At which share of Br replaced by Cl does the lattice parameter b of BeBr2 (Ibam) come to 10.0030 Å, within 0.0300 Å? Calculations with rev-vdW-DF2 in VASP 6.6.1 answer the question. The data set contains runs at 0, 25, 50, 75 and 100 % only.

A first run at 25 % returns 10.2461 Å. The result exceeds the target. To learn which way to move, we add a run at 50 % and get 9.9952 Å. This meets the target. The answer is 50 %, which gives 9.9952 Å.